We want the pressure at which Ta2MoO8 (Cmm2) has a band gap of 1.43 eV, give or take 0.01 eV. I used PBEsol in VASP to find it. Any run would have to use one of 0, 5, 10 and 15 GPa.

The first run, at 0 GPa, gives 1.26 eV. Since the first run already used a setting at the end of the range, there was nowhere to go but back. Its value had been too low. I moved to 5 GPa. That run gives 1.31 eV. From the last two runs, a linear estimate gives about 17.0 GPa. The closest available choice is 15 GPa. The result there is 1.43 eV. That is within the tolerance, so the search stops here.